For Zr7HfN8 (C2/m), the density of states near the Fermi level is to be brought to 0.255 states/eV per atom, within 0.009 states/eV per atom, by choosing the share of N replaced by C. Calculations with r2SCAN+rVV10 in VASP 6.6.1 at different settings settle the question. The crystal structures had been relaxed beforehand with a different method, r2SCAN. Here the available settings are 0, 37.5, 62.5, 75 and 100 %, and results exist for no others.

At 75 %, the first run gives a value of 0.175 states/eV per atom.

Since the result is too low and a single point gives no direction, a second run at 37.5 % is needed. It yields 0.256 states/eV per atom.

With this result inside the tolerance, the search is finished.